Search over biaxial strain in the (0001) plane for a chosen density of C (P6_3/mmc)

Question: at which biaxial strain in the (0001) plane does the density of C (P6_3/mmc) reach 2.36 g/cm³, within 0.01 g/cm³? I answer it with r2SCAN+rVV10 calculations in VASP. Runs are possible at -1, -0.5, 0, +0.5 and +1 % only, so I have to work with those points.

Run 1, at 0 %, gives 2.30 g/cm³. The last result is too low, and stretching a crystal usually lowers its density. I therefore chose -0.5 % as the next setting. Result: 2.33 g/cm³. Taking the last two points as a straight line puts the target at roughly -1.00 %, so I go to -1 %, the nearest setting. It gives 2.35 g/cm³. This is close enough to 2.36 g/cm³, and the search ends.